Searching crystals of three elements for a set net spin moment per atom

Which of 16 crystals of three elements had a net spin moment per atom of 0.50 μB, within 0.06 μB? We calculated one candidate after another with MS2 in VASP. The geometries used here came from an earlier relaxation with PBE.

Values of density of states near the Fermi level for all candidates were already available from earlier calculations:

```
candidate	structure	DOS within 0.2 eV of the Fermi level (states/eV per atom)
Al2CoCu2	R3m	0.51
TiCo4W	F-43m	0.89
AlCo2Ag	P-6m2	0.51
Al5CoAg2	P-3m1	0.39
Hf3V2N5	Immm	0.30
Nb2Co3Ag	R-3m	1.02
LaMn2Si2	I4/mmm	0.57
Mn6GePb	P4/mmm	0.61
Mn2FeIr	Heusler	0.60
NdAlGe	I4_1md	0.86
AlCo2Cu	P-6m2	0.44
Mn6GeSn	P4/mmm	0.66
CsMn2P2	I4/mmm	0.52
Co2BrN	P3m1	0.99
Co6WMo	P-6m2	0.57
MnCoB2	Pmn2_1	0.43
```

Earlier results for crystals of three elements showed that those with a higher density of states near the Fermi level mostly had a larger net spin moment per atom, and this guided the choice.

1. For the first candidate, Mn2FeIr, the net spin moment per atom came out as 1.76 μB.
2. Since the result was too high, we chose Al5CoAg2, with a lower density of states near the Fermi level of 0.39 states/eV per atom. It gave 0.13 μB.
3. A straight line through the last two results put the target at a density of states near the Fermi level of about 0.44 states/eV per atom. Of those left, AlCo2Cu came nearest, at 0.44 states/eV per atom, and gave 0.71 μB.
4. A linear estimate from the last two results gave a density of states near the Fermi level of about 0.42 states/eV per atom. The closest remaining candidate was MnCoB2 (0.43 states/eV per atom), which gave 0.50 μB.

It met the target of 0.50 μB, so no further crystals were examined.